For Ti2Si3C5 (P3m1), the question is what pressure gives a minimum direct gap of 1.14 eV, within 0.01 eV. Runs at different settings were calculated in Quantum ESPRESSO 7.5 with PBEsol. Calculations can only be carried out at the following settings: 0, 5, 10 and 20 GPa.

The first run, at 0 GPa, gives 1.20 eV. Since the first result was too high and it came from the setting at the very end of the range, the search had to move in the only direction left. This led to 5 GPa, which gave 1.17 eV. Drawing a straight line through the last two results puts the target at about 10.0 GPa. The closest available setting is 10 GPa, and there the value is 1.14 eV. With this value inside the tolerance, the search is finished.

All of these runs are collected in the following table, in the order they were carried out.

| pressure (GPa) | minimum direct gap (eV) |
|---|---|
| 0 | 1.20 |
| 5 | 1.17 |
| 10 | 1.14 |